Zn3CdO4 (Cm): setting the minimum direct gap by biaxial strain in the (001) plane

The question is which biaxial strain in the (001) plane brings the minimum direct gap of Zn3CdO4 (Cm) to 1.834 eV, within 0.007 eV. Calculations with HSE06@PBE in GPAW answer it. Structure relaxation used a different method: PBE. The available settings are 0, +0.75, +1.5 and +2.25 %. No others can be run.

First setting: 0 %. Result: 1.922 eV.

The first setting lay at the edge of the range. The resulting value was too high. The search could only continue in one direction. It continued with +0.75 %. The value there is 1.887 eV.

The value improved but still misses the target. The search moves on to +1.5 % and gets 1.850 eV.

The direction was right, the step too short. So the search continues to +2.25 %. The result is 1.813 eV.

The results for +1.5 % and +2.25 % straddle 1.834 eV. These settings are neighbours. Neither result is close enough. +1.5 % gives the nearest value, 1.850 eV. A straight line between the two results meets the target near +1.82 %.